Sought: the biaxial strain in the (0001) plane that brings the mean nearest-neighbour distance of Zr6NiTe2 (P-62m) to 2.8374 Å, within 0.0008 Å. Each run uses SevenNet-0 in SevenNet. The choice is limited to 0, +1.2, +2.4 and +3.6 %, since calculations are possible at these settings and at no others.

At 0 %, the first calculation gives 2.8206 Å.

It is known that stretching a crystal usually moves its atoms apart. Because the current value is too low, the next run used +1.2 % and obtained 2.8261 Å.

Drawing a straight line through the last two results puts the target near +3.7 %. The run at +3.6 %, the nearest setting, gives 2.8372 Å.

Since the result is within the tolerance, the search ends.

Taken together, the runs form the sequence shown in the table below, from first to last.

```
strain (%),mean nearest-neighbour distance (Å)
0,2.8206
1.2,2.8261
3.6,2.8372
```